I search for the share of Al replaced by In that gives Al6WO12 (R-3) a band gap of 2.14 eV, within 0.07 eV. The runs use PBEsol in CP2K. Before these calculations, r2SCAN serves to relax the crystal structures. Keep in mind that the setup allows 0, 33.3, 50, 83.3 and 100 % and nothing else.

Starting at 33.3 %, I get a value of 2.87 eV. That is too high, and one run does not tell me which way to go, so I make a second run at 50 %. It gives 2.71 eV. The last step goes the right way but not far enough, so I move on to 83.3 %. It gives 2.14 eV. It falls within the tolerance, which ends the search after three runs.